The question was which of 13 crystals of space group P3m1 that contain carbon reaches a mean nearest-neighbour distance of 2.1070 Å within 0.0200 Å, and we answered it by calculating one candidate at a time with rev-vdW-DF2 in VASP.

The candidates and their known mean atomic mass are as follows.

```
candidate    mean atomic mass (u)
SnAs2Se5C                   75.05
PbAs2Se5C                   84.88
SnPbSeC                    104.22
GeAs2Se5C                   69.93
Ta4Ge3Sn4C5                 92.29
Si7Ge4PbC4                  46.40
Nb2Mo2CO3                   54.72
SiGe7C8                     39.54
Si3Ge2Sn3C4                 52.81
SiAs2Se5C                   64.98
Ge2PbC                      91.12
GePbSeC                     92.70
V2GeSnC2                    52.87
```

Among crystals of space group P3m1 that contain carbon, a higher mean atomic mass has mostly gone with a larger mean nearest-neighbour distance in earlier results, and this guides which candidate to try.

The first candidate is Ta4Ge3Sn4C5, whose mean nearest-neighbour distance comes out as 2.3075 Å. Since the result is too high, we chose SnAs2Se5C, whose mean atomic mass is lower at 75.05 u, and obtained 2.6337 Å. The outcome for SnAs2Se5C runs against the rule of thumb, showing that the mean atomic mass does not account for everything. The search continued. Since the result is too high, we chose SiGe7C8, whose mean atomic mass is lower at 39.54 u, and obtained 1.8919 Å. A linear estimate from the last two results points to a mean atomic mass of about 49.84 u. Among those left, Si3Ge2Sn3C4 (52.81 u) is closest, with a result of 2.0997 Å. The target, 2.1070 Å, is thus matched within the tolerance, and the search ends with this crystal after four runs.